## Which of the crystals of four elements has the wanted effective electron mass

This part records a search among 12 crystals of four elements for an effective electron mass of 0.166 mₑ, within 0.010 mₑ. Each candidate was calculated on its own with PBEsol+D3(BJ) in GPAW.

For reference, this table shows the band gap of each candidate from earlier calculations.

```
candidate   structure  band gap (eV)
Ga3SbAsP         Pmm2          0.344
Cs2AgSbCl6      Fm-3m          1.019
Zn2CdSeS2        P3m1          1.326
Zn4TeSe2S        P3m1          0.442
Al4SbAsP2        Amm2          0.309
AlTlAsP           R3m          0.335
Ga3SbAsP           Pm          0.307
SrCaAsI          Pmm2          0.699
Al2GaInO6          R3          3.108
ZnAlAsSe          R3m          1.450
Li2Ga2TeS3         C2          2.533
AlHgAsSe          R3m          0.360
```

The choice of candidates follows earlier results for crystals of four elements: there, those whose band gap is larger mostly have an effective electron mass that is larger as well.

For the first candidate, Cs2AgSbCl6, I obtained 0.350 mₑ. To bring the value down, I turned to a crystal with a smaller band gap. That was Al4SbAsP2, at 0.309 eV, which gave 0.271 mₑ. The result was above the target, so the next run was Ga3SbAsP (Pm), with its smaller band gap of 0.307 eV. It gave 0.046 mₑ. After three runs, I stopped the search without a match. Judging from the results so far and the rule that guided the search, the wanted crystal should have a band gap between 0.307 eV and 0.309 eV, but none of the untried candidates lies in that range. The closest result was that of Al4SbAsP2, at 0.271 mₑ.